Finding the share of In replaced by Al that gives GaIn3P4 (P-43m) a set lattice parameter a

At which share of In replaced by Al does the lattice parameter a of GaIn3P4 (P-43m) come to 5.56 Å, within 0.02 Å? We find out with PBEsol in VASP. Only a fixed set of settings is available: 0, 33.3, 66.7 and 100 %.

We start at 33.3 %. The result is 5.66 Å. This is above the target. We do not yet know the direction, so a second run at 100 % follows. It yields 5.46 Å. We draw a straight line through the last two results. It hits the target near 67 %. We run at 66.7 %, the closest setting, and get 5.56 Å. We are within the tolerance now, and the search stops after three runs.